Which of 10 films with (100) faces that contain sulfur has a band gap of 1.648 eV, within 0.060 eV, is determined with r2SCAN in VASP, the band gap being calculated for one candidate at a time.

The candidates are listed below together with their mean nearest-neighbour distance, taken from earlier calculations.

```
candidate        crystal structure    film  mean nearest-neighbour distance (Å)
MgCd2S3(100)                Pmn2_1   6.1 Å                                2.440
CdHg4S5(100)                  Imm2   6.2 Å                                2.502
RbKS3(100)                  Cmc2_1  11.0 Å                                2.521
CdBiS2Br(100)                 C2/m   6.6 Å                                2.578
CaSO4(100)                    Cmcm  10.5 Å                                1.620
Mg2SeS(100)                   Pmmn   5.6 Å                                2.557
Cd5TeSe2S2(100)              I-4m2   6.5 Å                                2.580
Zn5TeS4(100)                 I-4m2   5.9 Å                                2.318
K2S3(100)                   Cmc2_1  14.3 Å                                2.506
Pb2SeS(100)                 Pmn2_1   8.6 Å                                2.798
```

Earlier results for films with (100) faces that contain sulfur indicate that a larger mean nearest-neighbour distance mostly comes with a smaller band gap, and the candidates are chosen with this in mind.

1. The first candidate is Zn5TeS4(100), for which a band gap of 1.786 eV is obtained.
2. The result exceeds the target, and a candidate with a larger mean nearest-neighbour distance is therefore chosen, namely MgCd2S3(100) (2.440 Å). It yields 2.648 eV.
3. With MgCd2S3(100), the search moves away from the target despite the rule of thumb, indicating that the mean nearest-neighbour distance is not all that counts. Further candidates are considered. As the value is too high, Cd5TeSe2S2(100) is calculated next, its mean nearest-neighbour distance being larger at 2.580 Å. The result is 1.566 eV.
4. The last two results, joined by a straight line, suggest a mean nearest-neighbour distance of about 2.569 Å. Among those left, CdBiS2Br(100) (2.578 Å) is closest, and it gives 1.131 eV.
5. The result for CdBiS2Br(100) moved away from the target, against the rule of thumb, so the mean nearest-neighbour distance is not all that counts. The search is continued. As the value is too low, K2S3(100) is calculated next, its mean nearest-neighbour distance being smaller at 2.506 Å. The result is 1.671 eV.

This crystal matches the target of 1.648 eV, and the search is stopped.